**Search among crystals that contain potassium for a target minimum direct gap**

The task is to find, among 16 crystals that contain potassium, one with a minimum direct gap of 5.6 eV within 0.1 eV. The minimum direct gap is calculated with HSE06@PBE in GPAW, candidate by candidate. The crystal structures were relaxed beforehand with r2SCAN. The mean atomic mass is available for all candidates:

| candidate | structure | mean atomic mass (u) |
|---|---|---|
| KLaZr2O6 | I-42m | 46 |
| KLiSn4Br10 | I422 | 82 |
| K2SnCl6 | Fm-3m | 46 |
| KAuC2N2 | R-3 | 48 |
| CsKSnH6O6 | R3 | 26 |
| K2HBrO | P2_1/m | 35 |
| KGaSe2 | I-42d | 67 |
| K2PtF4 | P4/mmm | 50 |
| KMgBiH6 | P3m1 | 31 |
| K2YAgBr6 | Fm-3m | 75 |
| K4HgP2 | R-3m | 60 |
| KIO3 | R3m | 43 |
| KBaI3 | Pnma | 111 |
| KAgO | I4/mmm | 54 |
| KAuSe | Cmcm | 105 |
| KSn2I5 | I4/mcm | 114 |

For crystals that contain potassium, earlier results link a higher mean atomic mass mostly to a smaller minimum direct gap. The next candidate is chosen accordingly.

1. KIO3 comes first and gives 3.5 eV.
2. This is too low, so next is a crystal with a lower mean atomic mass: CsKSnH6O6, with 26 u. It gives 5.5 eV.

The target of 5.6 eV is met, and the search ends with this crystal.